Adjusting strain along [11-20] under uniaxial stress to reach a set electronic permittivity for WS2 (P6_3/mmc)

For WS2 (P6_3/mmc), the strain along [11-20] under uniaxial stress that gives an electronic permittivity of 11.30, within 0.01, is sought here with r2SCAN in the unnamed plane-wave code. The crystal structures had been relaxed with PBE+D3(BJ) before these calculations. The accessible settings are limited to 0, +1, +2 and +3 %, and no intermediate values can be run.

A first run at 0 % yields 11.19.

Because the opening run used the extreme setting and fell short of the target, the remaining options all lie on one side of it. Next in line is +1 %, with a result of 11.24.

Next, a linear estimate through the last two runs gives about +2.2 %, so the run is made at +2 %, the nearest available. It gives 11.30.

This is within the tolerance of the target, and the search ends.

For reference, the complete set of runs is collected here in the order they were made.

```json
[
  {"strain (%)": 0, "electronic relative permittivity": 11.19},
  {"strain (%)": 1, "electronic relative permittivity": 11.24},
  {"strain (%)": 2, "electronic relative permittivity": 11.30}
]
```